### Searching crystals that contain nitrogen for a target longitudinal speed of sound

Using SevenNet 0.13.0 at the SevenNet-0 level, I search 14 crystals that contain nitrogen for a longitudinal speed of sound of 6.72 km/s, with a tolerance of 0.10 km/s, calculating one candidate at a time. Each candidate's mean atomic mass is known in advance, as listed in the following table.

```
candidate   structure  mean atomic mass (u)
Ge2SnN4           R3m                 45.71
TaNb5N6         P-6m2                 60.79
Ti4NbN5          Immm                 35.44
Hf2SN2          P-3m1                 83.41
ZrW2MoN4         P2/m                 76.36
ZrHfN2          P-3m1                 74.43
Zr4CN3           C2/m                 52.37
Zr2Hf2NbN5       C2/m                 70.24
Hf6C5N          P-3m1                 95.42
Ta2NbCN2         P3m1                 82.47
AlGa2In3N6         Cm                 49.58
ZrHfN2         P4/nmm                 74.43
MgSiN2          I-42d                 20.10
WN          NiAs type                 98.92
```

Among crystals that contain nitrogen, a higher mean atomic mass has mostly gone with a lower longitudinal speed of sound in earlier results, and I rely on this to choose among the candidates.

The first candidate is ZrW2MoN4, for which I obtain 6.54 km/s. Too low. A crystal with a lower mean atomic mass comes next, namely ZrHfN2 (P-3m1) at 74.43 u, which gives 6.24 km/s. With ZrHfN2 (P-3m1), the value moved away from the target. Evidently the mean atomic mass is not the only factor at play. With the result below the target, I move to TaNb5N6, whose mean atomic mass of 60.79 u is lower. The calculation gives 6.79 km/s. I therefore take this crystal as the one I was looking for, since its result meets the target within the tolerance. In total I made three runs.